### Target volume per atom for As2Te2S (C2/m): search over biaxial strain in the (100) plane

At which biaxial strain in the (100) plane does the volume per atom of As2Te2S (C2/m) reach 25.242 Å³, within 0.060 Å³? We answer this with PBE+D3(BJ) calculations in VASP 6.6.1. The available runs cover -1.2, 0, +1.2 and +2.4 % and no other settings.

The first run, at 0 %, gives 24.813 Å³. The current result is too low, and stretching a crystal usually gives it more volume. The search accordingly continues with +1.2 % and obtains 25.252 Å³. With this, the target is met and the search is complete.